The problem is to find which of 9 crystals of three elements has a maximum zone-centre phonon frequency without LO shift of 561.3 cm⁻¹, within 10.0 cm⁻¹. The maximum zone-centre phonon frequency without LO shift is calculated with PBE in VASP, for one candidate at a time. The table below lists the volume per atom of the candidates, as obtained in earlier calculations.

| candidate | structure | volume per atom (Å³) |
|---|---|---|
| La4Bi3Sb | Pm-3m | 36.4 |
| Mg2TeS | P3m1 | 28.3 |
| ZrTi2N3 | Immm | 10.5 |
| HfGeO4 | P-42_1m | 11.2 |
| InBP2 | P-4m2 | 18.1 |
| AlNiCu | Imm2 | 12.2 |
| Al2CuAg | P-6m2 | 15.4 |
| NaMgAs | P4/nmm | 23.4 |
| AlSb3As4 | Pmm2 | 25.3 |

The choice is guided by a tendency seen in earlier results for crystals of three elements: a larger volume per atom mostly goes with a lower maximum zone-centre phonon frequency without LO shift.

The first calculation, for Al2CuAg, yields a maximum zone-centre phonon frequency without LO shift of 275.1 cm⁻¹.

The result falls short of the target. We therefore turn to ZrTi2N3, whose volume per atom is smaller at 10.5 Å³, and obtain 558.4 cm⁻¹.

The value is within the tolerance of the target, and this crystal is the one sought.